### Picking one of the crystals of space group I-4 by its formation energy

The task is to find which of 12 crystals of space group I-4 has a formation energy of -1.31 eV/atom, within 0.09 eV/atom. The formation energy is calculated one candidate at a time with PBEsol in Quantum ESPRESSO.

Earlier calculations give the mean nearest-neighbour distance for every candidate, listed here:

| candidate | mean nearest-neighbour distance (Å) |
|---|---|
| ScZnCdCuS4 | 2.341 |
| Al2GaInN4 | 1.934 |
| AlGaInBiSb4 | 2.740 |
| AlPO4 | 1.571 |
| Zr2SiGeO8 | 1.789 |
| BAsO4 | 1.515 |
| AlCuHg2Se4 | 2.457 |
| Sc2AlGaN4 | 1.962 |
| Al2HgS4 | 2.303 |
| HfMo2SiO8 | 1.853 |
| ZnAgAsO4 | 1.846 |
| Si2GeSnN4 | 1.925 |

Among crystals of space group I-4, a larger mean nearest-neighbour distance has mostly gone with a higher formation energy in earlier results. I used that to guide the choice. The first candidate is AlPO4, and its formation energy comes out at -2.70 eV/atom. Since the value falls short, the next candidate is Sc2AlGaN4, whose mean nearest-neighbour distance of 1.962 Å is larger. The result is -1.32 eV/atom. That is close enough to -1.31 eV/atom, so the search stops with this crystal.